This entry records the search for a crystal, among 8 crystals of three elements, with a minimum direct gap of 0.501 eV, within 0.100 eV. The minimum direct gap is calculated with LDA in FLEUR, one candidate at a time. The crystal structures had been relaxed with r2SCAN+rVV10 before these calculations were performed. For all candidates, the mean atomic mass is available in advance, as shown below.

<table>
<tr><th>candidate</th><th>mean atomic mass (u)</th></tr>
<tr><td>AlB2N3 (Fmm2)</td><td>15.10</td></tr>
<tr><td>Ge2Bi2Se5 (P-3m1)</td><td>106.45</td></tr>
<tr><td>ZnSn3O4 (P4mm)</td><td>60.69</td></tr>
<tr><td>AlB2N3 (Cm)</td><td>15.10</td></tr>
<tr><td>WMo3Te8 (Imm2)</td><td>124.37</td></tr>
<tr><td>Mo2Te3Se (P3m1)</td><td>108.95</td></tr>
<tr><td>Sb2TeSe2 (R3m)</td><td>105.81</td></tr>
<tr><td>Sc2Ge2Te5 (P-3m1)</td><td>97.02</td></tr>
</table>

In earlier results for crystals of three elements, those with a higher mean atomic mass have, for the most part, a smaller minimum direct gap. The selection of candidates takes this into account.

The first candidate is Sc2Ge2Te5, whose minimum direct gap comes out as 0.844 eV. With the value too high, Ge2Bi2Se5 is chosen next for its higher mean atomic mass of 106.45 u. The calculation returns 0.335 eV. A linear estimate from the two most recent results places the target near a mean atomic mass of 103.37 u. The closest remaining candidate is Sb2TeSe2 (105.81 u), which yields 0.448 eV. After three runs, Sb2TeSe2 is found to meet the 0.501 eV target, with a calculated value of 0.448 eV.